# Screening crystals that contain boron by mean nearest-neighbour distance

Our target is a mean nearest-neighbour distance of 2.32 Å, with a tolerance of 0.01 Å, somewhere among 10 crystals that contain boron. We calculate the candidates one by one with r2SCAN in VASP 6.6.1. The following table gives the known mean atomic mass of each candidate.

| candidate | structure | mean atomic mass (u) |
|---|---|---|
| VWBC | Amm2 | 64.40 |
| LuRu3B2 | P6/mmm | 83.30 |
| TiB2 | P6/mmm | 23.16 |
| AlBAs2 | Pmn2_1 | 46.91 |
| Ga4B2Sb3N3 | Cm | 58.98 |
| LaRh3B2 | P6/mmm | 78.21 |
| Co2NiPtB4 | Pm | 51.86 |
| YGaBN3 | P3m1 | 35.24 |
| Sc2PbB2S7 | R32 | 45.26 |
| Ga3BP2N2 | P-4m2 | 38.74 |

For crystals that contain boron, earlier results suggest that the mean nearest-neighbour distance is mostly larger when the mean atomic mass is higher. The choice of candidates follows this trend.

1. First up is Ga4B2Sb3N3, with a result of 2.01 Å.
2. Too low, so we choose a higher mean atomic mass. The next candidate is LuRu3B2 (83.30 u), which gives 2.32 Å.

This crystal therefore meets the target of 2.32 Å, and the search is complete after two runs.